Using UPET with PET-MAD-S 1.6, the workflow calculates the bulk modulus of 8 crystals of four elements one by one until it finds a value of 44.0 GPa, within 5.0 GPa. The following table gives the mean nearest-neighbour distance of the candidates, taken from calculations made earlier.

| candidate | mean nearest-neighbour distance (Å) |
|---|---|
| HfTiSiC (Pmc2_1) | 2.24 |
| In3BiAs3P (Amm2) | 2.66 |
| Si8Ge6SnPb5 (Pm) | 2.51 |
| Hf2NbMoN4 (P-6m2) | 2.21 |
| AlGa2InS6 (R3) | 2.40 |
| Ru2PS2Br (P2_1) | 2.28 |
| AlGa2SbP2 (P3m1) | 2.41 |
| AlGa3In2Sb6 (Cm) | 2.69 |

Earlier results for crystals of four elements indicate that a larger mean nearest-neighbour distance mostly goes with a lower bulk modulus, and the workflow uses this to choose among the candidates.

The first candidate is In3BiAs3P, whose bulk modulus comes out as 51.6 GPa. Since the result lies above the target, a crystal with a larger mean nearest-neighbour distance is taken next: AlGa3In2Sb6, at 2.69 Å, which gives 46.4 GPa. With this value the crystal meets the requirement, and no further candidates need to be calculated.